Search among crystals that contain gallium for a crystal with a set minimum direct gap

It is to be found which of 11 crystals that contain gallium reaches a minimum direct gap of 0.403 eV to within 0.090 eV. For this, PW91 calculations in SIESTA 5.4.2 are run on one candidate at a time. Earlier calculations provide the formation energy of every candidate, as shown below.

| candidate | formation energy (eV/atom) |
|---|---|
| ScGaN2 (R-3m) | -1.1693 |
| Al4Ga2As5P (Cm) | -0.4984 |
| MgZnGa4O8 (F-43m) | -2.0023 |
| Ga3In4As2P5 (R3m) | -0.2896 |
| AlGaInN3 (P3m1) | -0.6590 |
| Ga3AsP2 (Imm2) | -0.4012 |
| Al2GaSb2As (Pm) | -0.2662 |
| AlGaIn2N4 (I-4) | -0.5806 |
| AlGaInP3 (P3m1) | -0.4195 |
| Sc2Al3GaN6 (P3m1) | -1.4648 |
| AlGaO3 (R-3c) | -2.3910 |

For crystals that contain gallium, it is known from earlier results that a higher formation energy mostly goes with a smaller minimum direct gap. Candidates are chosen with this in mind.

A first calculation was made for ScGaN2, giving 2.614 eV. The last result lies above the target, which points to a crystal with a higher formation energy. Al2GaSb2As, at -0.2662 eV/atom, produces 0.356 eV. The result matches the target, 0.403 eV, and this crystal is accepted. The search is completed after two runs.